### Finding the strain along [001] under uniaxial stress that gives Si3Ge (Cm) a chosen uniaxial stress

We seek the strain along [001] under uniaxial stress at which Si3Ge (Cm) has a uniaxial stress of 1.0 GPa, to within 0.2 GPa, and we use GFN1-xTB in tblite 0.8.0 to find it. Our calculations admit no settings other than -2, -1, +1 and +2 %.

The search opens with a run at −1 %. It yields −0.9 GPa.

So far the value is too low. Given that more stretching needs more tensile stress, the search turns to +1 %, where the calculation yields 0.9 GPa. Here the result reaches the target of 1.0 GPa within the tolerance, and the search ends.